The question here is which strain along [111] under uniaxial stress brings the uniaxial stress of Sn (diamond) to −0.62 GPa within 0.10 GPa. It is answered with PBEsol calculations in GPAW 26.7.0. The choice is limited to -2, -1, +1 and +2 %, because runs were possible only at these settings.

At −2 %, the first calculation gives −1.24 GPa. Up to this point the value was too low. It is known that more stretching needs more tensile stress, so the search moved to +1 % and obtained 0.59 GPa. From a straight line through the last two runs, the target should be reached near −1.0 %. The run at −1 %, the nearest available setting, gives −0.60 GPa. The difference from the target is within the tolerance, and the search was complete after three runs.